# Screening of crystals of space group I4/mmm for a given formation energy

Which of 15 crystals of space group I4/mmm has a formation energy of -1.214 eV/atom, within 0.080 eV/atom? Formation energy is calculated for one candidate at a time with PW91 in VASP 6.6.1. The volume per atom of each candidate is known from earlier calculations:

| candidate | volume per atom (Å³) |
|---|---|
| ZrAl8Co4 | 13.9 |
| SiGe2 | 19.0 |
| TiTaMo10 | 16.0 |
| CoNi2Sn6 | 20.6 |
| LaRu2P2 | 17.9 |
| CoNi2Si6 | 13.2 |
| Ti2Nb3N5 | 10.5 |
| Ta2W | 17.5 |
| CoNi2Ge6 | 15.7 |
| Hf3Ti2N5 | 11.0 |
| NbSi2 | 15.0 |
| Zr3Ti2N5 | 11.3 |
| Ru2W | 15.3 |
| TiAl8Co4 | 13.6 |
| WSi2 | 13.8 |

Earlier results for crystals of space group I4/mmm show that those with a larger volume per atom mostly have a higher formation energy. This guides the choice of candidates. For Ta2W, the first candidate, the calculation gives -0.074 eV/atom. Above target. A candidate with a smaller volume per atom is taken: CoNi2Si6, volume per atom = 13.2 Å³, giving -0.399 eV/atom. Since the value is above the target, Ti2Nb3N5 is chosen for its smaller volume per atom (10.5 Å³). Result: -1.257 eV/atom. The crystal sought has been found, after three runs.